For SiC (wurtzite), we look for the biaxial strain in the (0001) plane that gives a minimum direct gap of 4.595 eV within 0.020 eV, using rSCAN calculations in GPAW. We restrict the calculations to the settings -1.5, -0.75, 0, +0.75 and +1.5 %, since the setup admits no others.

The first run, at 0 %, gives 4.483 eV. Too low. A single run gives no direction, so we add a run at −0.75 %, which yields 4.588 eV. With this result inside the tolerance around the target of 4.595 eV, the search concludes after two runs.